Which of 8 crystals that contain rhodium has a density of states near the Fermi level of 1.775 states/eV per atom, give or take 0.040 states/eV per atom? To answer this, we calculate the density of states near the Fermi level of one candidate after another, using vdW-DF-C09 in SIESTA. Before these calculations, all structures were relaxed with a different method, PBEsol.

We can use the mean atomic mass, which is already known for all candidates, and which the table below lists.

| candidate | structure | mean atomic mass (u) |
|---|---|---|
| Ti2CuRh | P4/mmm | 65.5 |
| NiAgRh6 | P-6m2 | 98.0 |
| Ni2Cu2Rh | I4/mmm | 69.5 |
| TiAl2Rh | Pmc2_1 | 51.2 |
| PtRhMo6 | Pm-3 | 109.2 |
| V3Rh | Pm-3n | 63.9 |
| CoRh3 | Cmmm | 91.9 |
| Co2Rh | I4/mcm | 73.6 |

For crystals that contain rhodium, earlier results suggest that a higher mean atomic mass mostly goes with a higher density of states near the Fermi level. This trend helps us decide which candidate to try next.

As a first candidate we take TiAl2Rh, which gives 0.833 states/eV per atom. Because the value is below the target, we look for a higher mean atomic mass and take NiAgRh6 (98.0 u). Its result is 1.758 states/eV per atom. This is the crystal we wanted, found after two runs.